**The Debye temperature of crystals of space group Cm and the search for a target value**

The question is which of 14 crystals of space group Cm has a Debye temperature within 10.00 K of 315.06 K. Calculations with PET-MAD-S 1.6 in UPET 0.3.1 are made for one candidate after another.

The candidates are listed below together with their volume per atom. Each value is taken from earlier calculations.

| candidate | volume per atom (Å³) |
|---|---|
| Cu5TeS4 | 18.521 |
| VGaSb4Se10 | 28.883 |
| AlGaIn4As6 | 26.461 |
| Mg10AlIn3 | 22.441 |
| Ga4InP5 | 21.232 |
| Ga2SnPbAs2P2 | 21.885 |
| Mg10Al3Sn | 21.600 |
| Ca2Mg4AsN3 | 15.569 |
| TiCu4GeSe3S3 | 19.868 |
| Ba4CdSnAs4 | 33.402 |
| Al6GaSbAs6 | 23.779 |
| SiGe3Sn2 | 26.290 |
| Al4In2SbAs3P2 | 24.801 |
| Zr3Ti3C2N4 | 11.114 |

Earlier results for crystals of space group Cm point to a relation between volume per atom and Debye temperature. A larger volume per atom mostly comes with a lower Debye temperature. The search is guided by this relation.

The first candidate, Mg10Al3Sn, gives 377.37 K. Since the result lies above the target, a crystal with a larger volume per atom is taken next: Al6GaSbAs6, at 23.779 Å³, which gives 353.08 K. A straight line through the last two points indicates a volume per atom of about 27.190 Å³, and AlGaIn4As6, whose volume per atom of 26.461 Å³ is the nearest among the rest, returns 265.01 K. Line through the last two results: volume per atom ≈ 24.937 Å³. Nearest candidate left is Al4In2SbAs3P2 at 24.801 Å³. It gives 324.02 K. This value is within the tolerance. The search thus ends after four runs with this crystal.